# A search for a wanted effective electron mass among crystals of three elements

This search covers 12 crystals of three elements. The target effective electron mass is 0.28 mₑ, with a tolerance of 0.02 mₑ. One candidate at a time is calculated with PBE+D3(BJ), using SIESTA. The band gap of every candidate is known from earlier calculations. It is shown below.

| candidate | band gap (eV) |
|---|---|
| ZnGeN2 (R-3m) | 0.691 |
| Rb3BrCl2 (P-6m2) | 4.423 |
| ZnIn2S4 (spinel) | 1.359 |
| CsAgO (I4/mmm) | 1.455 |
| CaPbF4 (R-3m) | 4.676 |
| Mg3Zn2O5 (Immm) | 2.753 |
| AlAgTe2 (I-42d) | 1.354 |
| Cd7Se6S (Imm2) | 0.727 |
| CaZn3O4 (P-43m) | 1.636 |
| BaLi4N2 (I4_1/amd) | 0.773 |
| Ca2MgF6 (Immm) | 6.654 |
| Ga2SeS (R3m) | 1.093 |

Earlier results for crystals of three elements show a pattern. Those with a larger band gap mostly have a larger effective electron mass. This guides our choice among them.

The search begins with CaZn3O4, which gives 0.25 mₑ. Since the result is too low, the next candidate has a larger band gap. It is Mg3Zn2O5, whose band gap is 2.753 eV. The calculation gives 0.29 mₑ. This crystal meets the target within the tolerance. No further candidates are needed.